Which biaxial strain in the (0001) plane gives NaInS2 (R-3m) the right mean nearest-neighbour distance

The question here is at which biaxial strain in the (0001) plane the mean nearest-neighbour distance of NaInS2 (R-3m) reaches 2.726 Å, within 0.002 Å. We'll answer it with PBEsol calculations in the unnamed plane-wave code. Keep in mind that the choices are 0, +1, +2 and +3 %. We can't do a run at any other setting.

First try: 0 %, which gives 2.694 Å. We know that stretching a crystal usually moves its atoms apart. With the current value too low, the sensible next step is +1 %, and that gives 2.705 Å.

The linear estimate from the last two runs puts the target at about +2.9 %. At +3 %, the nearest option, we get 2.727 Å. This is close enough to 2.726 Å, within the tolerance, so the search is done after three runs.